### Tuning the uniaxial stress of MgCd2SnO4 (Amm2) through the strain along [010] under uniaxial stress

The question is at what strain along [010] under uniaxial stress the uniaxial stress of MgCd2SnO4 (Amm2) equals 1.24 GPa, give or take 0.10 GPa. Each run is an r2SCAN+D3(BJ) calculation in VASP. Keep in mind that runs are restricted to -2, -1, +1 and +2 %.

The first run, at −1 %, gives −0.70 GPa.

We are too low at the moment. Since more stretching needs more tensile stress, +2 % is the sensible next step. It comes out at 1.24 GPa.

The search ends at +2 %, where 1.24 GPa is close enough to 1.24 GPa.